The shear strain between [100] and [001] at which the Fermi velocity of MoGe2 (I4/mmm) reaches 3.869 ×10⁵ m/s, within 0.005 ×10⁵ m/s, is sought by calculations with PBE in VASP 6.6.1. Runs are restricted to 0, +1.2, +2.4 and +3.6 %.

The initial calculation is performed at +2.4 % and yields 3.921 ×10⁵ m/s. This is too high, and one run does not show which way to go, so a second run is made at +1.2 %. It gives 3.879 ×10⁵ m/s. Since the target was approached but not reached, the next run is made further on, at 0 %, giving 3.866 ×10⁵ m/s. The tolerance is met, and the search is concluded after three runs. Interpolation between the runs places exactly 3.869 ×10⁵ m/s at about +0.28 %.